# Finding the share of Sc replaced by La that gives ScAs (rock salt) a chosen lattice parameter a

For ScAs (rock salt), I searched for the share of Sc replaced by La that gives a lattice parameter a of 6.0579 Å within 0.0300 Å, using calculations with PBEsol in VASP 6.6.1. I could only run the calculations at 0, 25, 50, 75 and 100 %.

I started at 75 % and got 5.9767 Å. The value was below the target, but with only one run I did not know in which direction to change the setting. I therefore tried 25 % next and got 5.6325 Å.

To correct the wrong direction of the last step, I ran 100 % next and obtained 6.1100 Å. So the search ended here. The settings 75 % and 100 % are next to each other, and their results bracket 6.0579 Å without either being close enough. I report 100 % as the closest, with 6.1100 Å. Drawing a straight line between the two results, I estimate that the target would be reached at about 90 %.